**Searching crystals of space group P-4m2 for a given band gap**

We search 13 crystals of space group P-4m2 for a band gap of 1.438 eV, within 0.080 eV. The calculations use PW91 in FLEUR. One candidate is done at a time. The crystal structures were relaxed beforehand with a different method, PBEsol. The mean atomic mass of each candidate is already known:

```
candidate   mean atomic mass (u)
InAlN2                        42
Mn2TeSe                       79
B2SbAs                        55
Mg2SeS                        40
SnSiO4                        35
InBN2                         38
GaInP2                        62
Co3Ni3Ru2                     69
ScGaN2                        36
Fe2Co3Ni3                     58
TiCo3Ir3Mo                   112
Cd2SeS                        84
HfGeO4                        53
```

Earlier results for crystals of space group P-4m2 show a trend. Those with a higher mean atomic mass mostly have a smaller band gap. This guides the choice.

Start with B2SbAs. Result: 0.832 eV. The result is below the target. So the next pick is InBN2, with a lower mean atomic mass of 38 u. It gives 0.853 eV. The last result is too low. So a crystal with a lower mean atomic mass is next: SnSiO4, with 35 u. It gives 1.403 eV. The result is within the tolerance. The search ends with this crystal.